The search covers 12 crystals of space group P-43m. Target: a maximum zone-centre phonon frequency without LO shift of 467.60 cm⁻¹, within 20.00 cm⁻¹. Each run is one PBE calculation in CP2K for one candidate. Earlier calculations give the bulk modulus of each candidate:

```
candidate   bulk modulus (GPa)
Ge3C5                   198.24
SrLi3InTe4               28.61
SiSn3C4                 136.13
SrLi3GaTe4               30.19
Si7Ge                    84.01
SnC7                    265.34
SrLi3AlTe4               31.97
Ge7C                     71.06
SrLi3ScTe4               30.98
Si3Ge4Sn                 64.52
Si3Sn5                   47.70
Si3Ge5                   69.68
```

We use a trend from earlier results. In crystals of space group P-43m, the maximum zone-centre phonon frequency without LO shift is mostly higher when the bulk modulus is higher.

We calculate SrLi3GaTe4 first. It gives 370.36 cm⁻¹.

The result is below the target. Next: a crystal with a higher bulk modulus, namely Si3Ge4Sn (64.52 GPa). Result: 373.43 cm⁻¹.

Below the target. Next candidate: Si7Ge, with a higher bulk modulus of 84.01 GPa. Result: 495.93 cm⁻¹.

A straight line through the last two results puts the target at a bulk modulus of about 79.50 GPa. Of the remaining candidates, Ge7C comes nearest (71.06 GPa). It gives 461.85 cm⁻¹.

That matches the target. The search stops here.